# Search among crystals that contain silicon for a given minimum direct gap

Target: minimum direct gap of 0.85 eV, within 0.10 eV, among 12 crystals that contain silicon. Method PBEsol+U, program VASP 6.6.1, one candidate per run.

From earlier calculations, the mean nearest-neighbour distance is available for every candidate. These values are tabulated below.

| candidate | structure | mean nearest-neighbour distance (Å) |
|---|---|---|
| HfTiSi2O8 | Immm | 1.8381 |
| TiSiO4 | F-43m | 1.6601 |
| ZnSiO3 | Imm2 | 1.8152 |
| Si3GeO8 | P2/m | 1.7939 |
| TiSiO4 | I-4m2 | 1.8049 |
| ZnAu2SiSe2S2 | C2 | 2.2800 |
| SnSiO4 | F-43m | 1.6639 |
| ZrHfSi2O8 | Immm | 1.8502 |
| SiCO4 | F-43m | 1.4053 |
| ZnCu2SiSe2S2 | C2 | 2.2376 |
| ZnAg2SiSe2S2 | C2 | 2.2891 |
| SiGeO4 | F-43m | 1.6322 |

The selection was guided by earlier results for crystals that contain silicon, according to which those with a larger mean nearest-neighbour distance mostly have a smaller minimum direct gap. First run, SiGeO4: minimum direct gap 3.98 eV. This is too high, so a crystal with a larger mean nearest-neighbour distance is taken next: ZnCu2SiSe2S2, with 2.2376 Å. It gives 1.24 eV. The value exceeds the target. A larger mean nearest-neighbour distance is chosen, that of ZnAg2SiSe2S2 (2.2891 Å), giving 0.91 eV. This matches the target within the tolerance, and the search ends with this crystal.